**Setting the biaxial strain in the (0001) plane to obtain a given density for HfSe2 (CdI2 type)**

For HfSe2 (CdI2 type), we search for the biaxial strain in the (0001) plane that gives a density of 7.806 g/cm³, within 0.020 g/cm³, using SevenNet-0+D3(BJ) as implemented in SevenNet 0.13.0. We compute this quantity only at -1.5, -0.75, 0, +0.75 and +1.5 %.

A first calculation at +1.5 % gives 7.574 g/cm³. So far the value is too low. The known trend that stretching a crystal usually lowers its density points toward +0.75 %, and the run there produces 7.650 g/cm³. The straight line through the two most recent points crosses the target at roughly -0.79 %. Running at -0.75 %, as close as the settings allow, gives 7.806 g/cm³. With this value inside the tolerance around the target of 7.806 g/cm³, the search concludes.